**Searching crystals of space group P-3m1 for a given c-axis lattice thermal conductivity at 300 K**

Which of 8 crystals of space group P-3m1 has a c-axis lattice thermal conductivity at 300 K of 17 W/(m K), within 1 W/(m K)? Candidates are calculated one by one with PET-OMat-S in UPET.

The transverse speed of sound of every candidate is known from earlier calculations and listed below.

| candidate | transverse speed of sound (km/s) |
|---|---|
| NaLi2LaBi2 | 2.026 |
| CaMg2P2 | 4.194 |
| Sc2AlN3 | 5.702 |
| Mg3P2 | 3.405 |
| La2O3 | 2.355 |
| Mg3Sb2 | 1.913 |
| NaLi2LaP2 | 3.464 |
| NaIrS2 | 2.427 |

Among crystals of space group P-3m1, those with a higher transverse speed of sound mostly have a higher c-axis lattice thermal conductivity at 300 K, according to earlier results. The choice follows that. Mg3P2 comes first, with a c-axis lattice thermal conductivity at 300 K of 2 W/(m K). Below target, so Sc2AlN3 is chosen for its higher transverse speed of sound of 5.702 km/s. It yields 17 W/(m K). Done in two runs: this crystal is the one that was looked for.